Step by step: choosing the biaxial strain in the (001) plane for a wanted volume per atom in Sr2NbRuO6 (I4/m)

Here we want to know what biaxial strain in the (001) plane brings the volume per atom of Sr2NbRuO6 (I4/m) to 12.958 Å³, within a tolerance of 0.020 Å³. Each step is a calculation with MACE-MPA-0 using MACE. In this tutorial, the only settings we can run are -1.5, -0.75, 0, +0.75 and +1.5 %.

The first calculation, at 0 %, gives 13.070 Å³. So far the value is too high. Since stretching a crystal usually gives it more volume, the next setting should lie on the side this points to, so we try -1.5 %. It gives 12.871 Å³. A straight line through the last two runs reaches the target at about -0.84 %. The nearest available setting is -0.75 %, which gives 12.971 Å³. We are now within the tolerance, which ends the search after three runs.